The maximum zone-centre phonon frequency without LO shift of TiN (rock salt) depends on the pressure. The aim is a value of 530.78 cm⁻¹, within 2.00 cm⁻¹. The runs use PBE in Quantum ESPRESSO. Calculations are available only at 0, 3, 6, 9 and 12 GPa.

Run 1 is at 0 GPa and gives 506.70 cm⁻¹.

A value that is too low came from the first run. That run used a setting at the end of the range. The remaining candidates all lie on one side. 6 GPa comes next. The result is 529.44 cm⁻¹.

The result matches the target of 530.78 cm⁻¹ within the tolerance. No further run is needed.